### Target minimum direct gap for AlGa2As2P (I-4m2) through adjustment of the biaxial strain in the (001) plane

This section describes a search: at which biaxial strain in the (001) plane does the minimum direct gap of AlGa2As2P (I-4m2) come to 0.65 eV, within 0.02 eV? The calculations were done with optB88-vdW, using CP2K. For this question the available settings are 0, +1, +2 and +3 %. Intermediate values cannot be run.

Our starting point is 0 %, which gives 0.93 eV. Because the first run already sat at the end of the range and came out too high, every remaining setting lies on one side of it. We therefore continued with +1 % and obtained 0.80 eV. Drawing a straight line through the last two results, we expect the target at about +2.2 %. The nearest setting we can use is +2 %, and it gives 0.65 eV. With this result inside the tolerance, the search is complete. It took three runs in total.

The table below lists all of the runs described above, in the order in which they were made.

| strain (%) | minimum direct gap (eV) |
|---|---|
| 0 | 0.93 |
| 1 | 0.80 |
| 2 | 0.65 |